**How the biaxial strain in the (0001) plane can bring FeAuSO (R3m) to a wanted mean nearest-neighbour distance**

In this section I look for the biaxial strain in the (0001) plane that brings the mean nearest-neighbour distance of FeAuSO (R3m) to 2.238 Å, within 0.002 Å, with calculations done in VASP 6.6.1 at the rev-vdW-DF2 level. Only the settings -1.2, 0, +1.2 and +2.4 % were available for the runs.

The first run, at -1.2 %, gives 2.225 Å. It is known that stretching a crystal usually moves its atoms apart. As the current value was too low, this pointed towards 0 %, and that run returned 2.237 Å. As this falls within the allowed deviation from 2.238 Å, the search stopped here, having taken two runs in total.